At which pressure does the lattice parameter a of LiZr2BiSe6 (Pmm2) reach 5.0787 Å, within 0.0030 Å? Calculations with PBEsol in GPAW answer this. At settings other than 0, 0.5, 1, 1.5 and 2 GPa, no runs can be done.

Starting at 0 GPa yields 5.1464 Å.

It is known that pressure usually shortens the lattice parameters. With the current value too high, that points to 0.5 GPa, and the run there gives 5.1292 Å.

By a linear estimate, the target lies at about 1.97 GPa. Running at the nearest setting, 2 GPa, yields 5.0771 Å.

The target of 5.0787 Å is met within the tolerance, and the search is complete after three runs.

All runs described above are listed below in the order in which they were made.

```
pressure (GPa)   a (Å)
0               5.1464
0.5             5.1292
2               5.0771
```